## Finding a crystal with a chosen minimum direct gap among crystals that contain zirconium

The question is which of 10 crystals that contain zirconium reaches a minimum direct gap of 3.382 eV, to within 0.100 eV. Each candidate is calculated in turn using LDA in SIESTA.

For each candidate, the mean nearest-neighbour distance was already available from earlier calculations:

| candidate | structure | mean nearest-neighbour distance (Å) |
|---|---|---|
| ZrHfTi2O8 | I-4 | 1.89 |
| BaZr2SnO6 | P4/mmm | 2.23 |
| ZrTiI2N2 | Pmm2 | 2.31 |
| ZrGeO4 | Cmmm | 1.94 |
| ZrH4 | C2/c | 1.84 |
| ZrHfPb2O6 | R3m | 2.11 |
| ZrSnSe3S | P3m1 | 2.65 |
| Ca2ZrPbO6 | P4/mmm | 2.21 |
| ZrTiO4 | Cmmm | 1.97 |
| PbZrO3 | P4mm | 2.13 |

For crystals that contain zirconium, earlier results show that a larger mean nearest-neighbour distance mostly goes with a smaller minimum direct gap, and the choice of candidates followed this trend. For the first candidate, ZrTiO4, the result is 2.238 eV. The value lies below the target. The next candidate, ZrH4, has a smaller mean nearest-neighbour distance of 1.84 Å and gives 3.418 eV. The search stopped here, since this crystal gives the required value within the tolerance.